For GaInAsP (Pm), we search for the biaxial strain in the (100) plane at which the in-plane stress equals 4.35 GPa within 0.50 GPa. All runs use LDA in CP2K. The set of possible settings consists of -3, -1.5, +1.5 and +3 % and nothing in between.

The search begins at −1.5 %, which gives −2.45 GPa. We know that more stretching needs more tensile stress. With the current value too low, this points to +3 %, which yields 4.09 GPa. With this run the target 4.35 GPa is met within the tolerance. The search is complete after two runs.